The question: which of 12 films that contain silicon has a surface energy of 1.901 J/m², within 0.050 J/m²? The surface energy is calculated with PBE in CP2K, one candidate at a time. The mean nearest-neighbour distance of every candidate is known from earlier calculations. Here they are.

```
candidate       crystal structure    film  mean nearest-neighbour distance (Å)
W3Mo2Si10(010)               Fmmm   7.9 Å                                2.551
ZrSiO4(001)                I4_1/a   8.0 Å                                1.746
TaSiGe(0001)               P3_212  11.1 Å                                2.593
SiGe2C(11-20)                P3m1   5.4 Å                                2.084
NiPdSi2(010)               Pmn2_1   5.4 Å                                2.352
CoPdSi2(100)                 P2_1   9.2 Å                                2.378
NiSi(001)                    Pnma   8.3 Å                                2.277
NiPtSi2(110)                 P4mm   9.2 Å                                2.367
CoPtSi2(001)                 P2_1   9.4 Å                                2.350
Hf2Si3Ge(100)                  C2   8.8 Å                                2.610
HfTiSi2(010)               P2_1/m   7.3 Å                                2.504
Pt2SiGe(010)               P2_1/m   7.3 Å                                2.425
```

Earlier results for films that contain silicon show a trend. Those with a larger mean nearest-neighbour distance mostly have a higher surface energy. We use this to guide the choice. The search begins with TaSiGe(0001), which gives 2.040 J/m². Too high. The next choice is W3Mo2Si10(010), whose mean nearest-neighbour distance is smaller, at 2.551 Å. Its result is 2.401 J/m². The rule of thumb does not hold for W3Mo2Si10(010). Its result moved away from the target. Clearly, the mean nearest-neighbour distance is not the only factor. We are above the target. We pick a crystal with a smaller mean nearest-neighbour distance. That is CoPtSi2(001), with 2.350 Å, and it gives 1.153 J/m². Drawing a straight line through the last two results gives about 2.470 Å for the mean nearest-neighbour distance. Of those left, HfTiSi2(010) (2.504 Å) is nearest: 1.892 J/m². This is the crystal we wanted. No further candidates are needed.